## Locating, among crystals of two elements, a crystal of given band gap

The question here is which of 11 crystals of two elements has a band gap of 1.4 eV, to within 0.2 eV. I calculated the band gap of the candidates one after another with DD-RSH-CAM, using VASP. Before these calculations, I had relaxed all structures with r2SCAN+rVV10. The table below gives the known mean atomic mass of every candidate.

```
candidate,structure,mean atomic mass (u)
Te2C,rutile,89
BN,P6_3/mmc,12
BN,R3m,12
BN,wurtzite,12
BN,zinc blende,12
GeS,Pnma,52
CO2,rutile,15
CS2,rutile,25
HfS2,CdI2 type,81
BN,Fmm2,12
SrO,rock salt,52
```

Earlier results for crystals of two elements show that those with a higher mean atomic mass mostly have a smaller band gap. I used this trend to guide the choice of candidates. I began with BN (Fmm2) and found a band gap of 5.9 eV. This is too high, so I turned to a crystal with a higher mean atomic mass: GeS, whose mean atomic mass is 52 u. It gave 1.7 eV. The result lies above the target, which calls for a higher mean atomic mass. I took HfS2, at 81 u, and its calculation gave 1.9 eV. For HfS2 the value moved away from the target rather than toward it. The mean atomic mass therefore does not account for everything, but I kept using it as a guide. Since the result is above the target, the next candidate was Te2C, with a higher mean atomic mass of 89 u. This gave 1.5 eV. This crystal is therefore the one I was looking for.